# Matching the density of ZrHf2NbN4 (P2/m) to a target through the biaxial strain in the (001) plane

We searched for the biaxial strain in the (001) plane that brings the density of ZrHf2NbN4 (P2/m) to 10.992 g/cm³ within 0.030 g/cm³, using PBE in CP2K. We can run at -2.4, -1.2, 0, +1.2 and +2.4 % and at no other setting.

At +2.4 %, the starting value is 10.396 g/cm³. Because stretching a crystal usually lowers its density, a result that is too low points to 0 %. That run gives 10.674 g/cm³. A linear estimate from the last two runs puts the target at about -2.7 %, so we run the closest setting, -2.4 %, and get 10.978 g/cm³. The target, 10.992 g/cm³, is met within tolerance, and the search ends.